Searching crystals that contain indium for a target density of states near the Fermi level

For 12 crystals that contain indium, a density of states near the Fermi level of 1.157 states/eV per atom is sought, within 0.050 states/eV per atom. One candidate at a time is calculated, using AM05 in SIESTA 5.4.2. The crystal structures were relaxed beforehand with r2SCAN. This is a different method. Known values of mean atomic mass are given for all candidates in the following table.

| candidate | mean atomic mass (u) |
|---|---|
| YInCo2 (Pmma) | 80 |
| Al2InPN2 (P3m1) | 38 |
| InNi3Pd3Sn (Pmm2) | 91 |
| Zr2InN (P6_3/mmc) | 78 |
| In4SbAs2N (Pmm2) | 93 |
| InCu6Bi (Pmm2) | 88 |
| AlGa2InP2N2 (P2) | 46 |
| InWO4 (Cmmm) | 60 |
| In4CuAg (I422) | 105 |
| LuInCo2 (Pmma) | 102 |
| InNi3Au3Sn (Pmm2) | 125 |
| Sr2VInO6 (P4/mmm) | 44 |

Earlier results are available for crystals that contain indium. They show that those with a higher mean atomic mass mostly have a higher density of states near the Fermi level, and the candidates are chosen accordingly. First, LuInCo2 is calculated. The result is 1.349 states/eV per atom. Too high a value is found. Next comes InNi3Pd3Sn, whose mean atomic mass is lower, at 91 u. The result is 1.187 states/eV per atom. With this crystal, the search is complete after two runs.